The aim is to find, among 9 crystals that contain rubidium, a crystal whose maximum zone-centre phonon frequency without LO shift is 84.7 cm⁻¹ within 10.0 cm⁻¹. Each candidate is calculated in turn with PBE in GPAW 26.7.0.

Earlier calculations supply the volume per atom for all candidates, which are listed here.

```
candidate,structure,volume per atom (Å³)
CsRb,P4/mmm,101.8
Rb2Na2Se3S3,Cm,29.4
CsRbH2,R-3m,30.4
RbTl2Bi,Heusler,35.6
RbBr,CsCl type,37.0
Cs5RbI6,P2/m,50.0
Cs3RbF4,Cmmm,27.4
Rb2InAuBr6,Fm-3m,34.3
CsRb3I2Br2,I4/mmm,50.5
```

Earlier results for crystals that contain rubidium show that those with a larger volume per atom mostly have a lower maximum zone-centre phonon frequency without LO shift, and this guides the choice. Calculated first, RbBr gives a maximum zone-centre phonon frequency without LO shift of 62.2 cm⁻¹. The value falls short, so the next candidate has a smaller volume per atom: RbTl2Bi (35.6 Å³), giving 87.6 cm⁻¹. This crystal is the one that was looked for, so the search ends here.